We look for the strain along [0001] under uniaxial stress at which Be2CdHgS4 (P3m1) has a minimum direct gap of 0.731 eV. A result within 0.020 eV of this counts as a match. All runs use PBEsol in the unnamed plane-wave code. Only the following settings are open to us for calculations: -1.5, -0.75, 0, +0.75 and +1.5 %. Any answer must come from one of these.

Our first calculation is at -1.5 %, and the result is 1.028 eV. With 0 %, the next run gives 0.882 eV. We chose this setting because the first run, made at one end of the range, gave a value that was too high, which leaves only the settings on one side. A straight line through the last two runs reaches the target at about +1.55 %. The nearest setting available is +1.5 %, and it gives 0.719 eV. Because this is within the tolerance, the search is finished after three runs.